Finding a target density among crystals of space group I-42m

The task here is to find, among 10 crystals of space group I-42m, a crystal whose density is 5.584 g/cm³ within 0.100 g/cm³. Each candidate is calculated in turn with r2SCAN-L in VASP 6.6.1. For every candidate we already know the mean atomic mass, as given in the following table.

```
candidate   mean atomic mass (u)
Zn2AlAgS4                     49
SrLaNb2O6                     51
Li3BiO4                       37
CdCu2SnSe4                    84
Li3NbO4                       22
Ga2CdSiAs4                    72
SrLaTi2O6                     42
CdAg2GeTe4                   114
Ga2CdSnAs4                    84
Mg2InCuS4                     44
```

Earlier results for crystals of space group I-42m show that those with a higher mean atomic mass mostly have a higher density. We use this to guide the choice among the candidates.

The search opens with Mg2InCuS4, which gives 3.376 g/cm³. This is too low, so the next candidate should have a higher mean atomic mass. We take CdAg2GeTe4, with a mean atomic mass of 114 u, and obtain 5.793 g/cm³. Since the value is too high, we choose CdCu2SnSe4, which has a lower mean atomic mass of 84 u. The calculation yields 5.618 g/cm³. This value lies within the tolerance of the target, so this crystal is the one we were looking for.